Problem: find the biaxial strain in the (10-10) plane for which the strain normal to the plane of InSe (R3m) is 0.646 %, within 0.100 %. Method: calculations with r2SCAN+D3(BJ), carried out in VASP. Keep in mind that the crystal can be computed at -2.4, -1.2, +1.2 and +2.4 % only.

We start at +2.4 %. The result is -1.129 %.

It is known that a crystal that is stretched in a plane usually gets thinner across it. Since the value so far is too low, this points the search toward +1.2 %, and that setting gives -0.583 %.

From a straight line through the two latest points, the target should be near -1.5 %. At -1.2 %, the nearest possible setting, we get 0.635 %.

Since this value lies within the tolerance, no further run is needed.

For reference, all runs from this solution are collected here in the order they were carried out.

\begin{tabular}{lr}
\hline
strain (\%) & normal strain (\%) \\
\hline
2.4 & -1.129 \\
1.2 & -0.583 \\
-1.2 & 0.635 \\
\hline
\end{tabular}